Which of 15 crystals of space group Amm2 reaches a maximum zone-centre phonon frequency without LO shift of 757 cm⁻¹, within 10 cm⁻¹, is settled by calculation. With MACE-MPA-0+D3(BJ) in MACE 0.3.16, the candidates are treated one at a time. The table below lists the bulk modulus of each candidate, as known from earlier calculations.

```
candidate   bulk modulus (GPa)
CsScHf2O6               135.69
HfTiPb2O6               126.59
KHf2BiO6                139.52
RbScHf2O6               138.22
SrZr2PbO6               124.77
ZnSn3O4                  39.24
KScZr2O6                129.30
ZnSiO3                  103.64
Sr2HfTiO6               146.52
MgSn3O4                  42.87
MgZn2CdO4               101.82
Sc4ZrHfO10              162.25
Al4AsP3                 100.06
HfTiAl4O10              181.05
Ba3HfTi2O9              130.39
```

In earlier results for crystals of space group Amm2, the crystals whose bulk modulus is higher mostly have a maximum zone-centre phonon frequency without LO shift that is higher. This trend guides the choice. The search starts with CsScHf2O6. Its maximum zone-centre phonon frequency without LO shift is 768 cm⁻¹. The result lies above the target. We therefore turn to a crystal with a lower bulk modulus, namely Ba3HfTi2O9 (130.39 GPa), and obtain 753 cm⁻¹. With this, the crystal that matches the target of 757 cm⁻¹ has been found.